This section describes a search for the shear strain between [0001] and [1-100] at which the calculated band gap of Si7SnC8 (P3m1) equals 0.73 eV within 0.01 eV. All runs used PBE as implemented in VASP. Runs are available at 0, +1.5, +3 and +4.5 % and at no other settings.

The initial setting of 0 % results in 0.85 eV.

Since the first run was made at an extreme setting and the value obtained was too high, the remaining settings all lie on one side. Of these, +1.5 % is the next, and it gives 0.82 eV.

As the value moved towards the target without reaching it, we went on to +3 %, where the result is 0.78 eV.

A straight line through the last two runs reaches the target at about +4.9 %. The nearest available setting is +4.5 %, which gives 0.73 eV.

As this falls within the tolerance, the search stops, having taken four runs in total.